### Search over strain along [001] under uniaxial stress for a target minimum direct gap of BiSbO4 (Cmmm)

The strain along [001] under uniaxial stress giving a minimum direct gap of 2.667 eV ± 0.010 eV for BiSbO4 (Cmmm) is sought. Runs are made with G0W0@PBE in VASP. Geometries: relaxed earlier with PBE. Runs are possible only at the following settings: 0, +0.8, +1.6 and +2.4 %.

Run 1, at 0 %: 2.731 eV. With the first value too high and the first setting already at the edge of the range, all remaining candidates lie on one side. The run at +1.6 % followed, giving 2.597 eV.

The linear estimate is about +0.76 %. Nearest setting: +0.8 %. Result: 2.665 eV. This meets the target of 2.667 eV within the tolerance. No further runs were made.